Exercise: screening films that contain zinc by net spin moment per atom

Calculations with PBEsol in VASP 6.6.1, one candidate at a time, are used to find which of 11 films that contain zinc has a net spin moment per atom of 0.71 μB, within 0.07 μB. The table below lists the mean nearest-neighbour distance for each candidate, taken from earlier calculations.

```
candidate         crystal structure                     film  mean nearest-neighbour distance (Å)
MnZn2Se3(001)                     –   8 Å, Zn at the surface                                2.594
Ti6Zn2HgSn3(110)                  –   7 Å, Zn at the surface                                2.783
Mg3ZnCuO5(100)                    –   9 Å, Cu at the surface                                1.973
MnZn(110)                 CsCl type                   10.4 Å                                2.543
Zn2NiO3(110)                      –   9 Å, Ni at the surface                                2.014
TiZnFe2Sb2(110)                   –   8 Å, Zn at the surface                                2.398
EuZn3(110)                    Fm-3m                    4.7 Å                                2.679
Ti2ZnAg(110)                 P4/mmm                    4.0 Å                                2.672
GdZn(110)                 CsCl type                    5.0 Å                                2.956
ZnCo(11-20)                 WC type                    5.1 Å                                2.360
MgZn2CuO4(010)                    –  11 Å, Cu at the surface                                1.913
```

Among films that contain zinc, a larger mean nearest-neighbour distance mostly goes with a larger net spin moment per atom, according to earlier results. This helps us choose the next candidate.

Starting with MgZn2CuO4(010), we find a net spin moment per atom of 0.08 μB.

The result is below the target. The next candidate should have a larger mean nearest-neighbour distance, so we take Zn2NiO3(110) (2.014 Å) and obtain 0.33 μB.

Too low. We therefore choose ZnCo(11-20), whose mean nearest-neighbour distance is larger (2.360 Å), and find 0.71 μB.

This is the crystal we were looking for, so the search ends after three runs.